The volume per atom of Ga6SbAs5 (P3m1) as a function of biaxial strain in the (11-20) plane: work so far

The question for Ga6SbAs5 (P3m1) is at which biaxial strain in the (11-20) plane its volume per atom reaches 26.55 Å³, within 0.08 Å³. We answer it with GFN1-xTB calculations in tblite 0.8.0. The available settings are 0, +1.5, +3 and +4.5 %, and any answer must come from this list.

The first run, at 0 %, gives 24.91 Å³.

Our current value was too low. Physics helps here: stretching a crystal usually gives it more volume. That fixes the side of the next setting, +3 %, and the run there gave 25.94 Å³.

Taking a straight line through the last two runs, we expect the target near +4.8 %. The run at +4.5 %, the nearest setting available, gives 26.53 Å³.

This lies close enough to the target value of 26.55 Å³, so no further runs are needed.